The share of O replaced by N at which InAuO2 (R-3m) reaches a target density of states near the Fermi level

Which share of O replaced by N gives InAuO2 (R-3m) a density of states near the Fermi level of 0.46 states/eV per atom, within 0.01 states/eV per atom? We address this with optB86b-vdW calculations in VASP. The crystal structures were relaxed beforehand with r2SCAN. Calculations are available only at 0, 7.14, 12.5 and 25 %.

We begin with 12.5 %, which gives 0.37 states/eV per atom.
The result lies below the target. A second run at 7.14 % is needed to find the direction. It yields 0.28 states/eV per atom.
The last step went the wrong way. We move to the other side, to 25 %. It gives 0.46 states/eV per atom.
This is within the tolerance, so no further run is needed.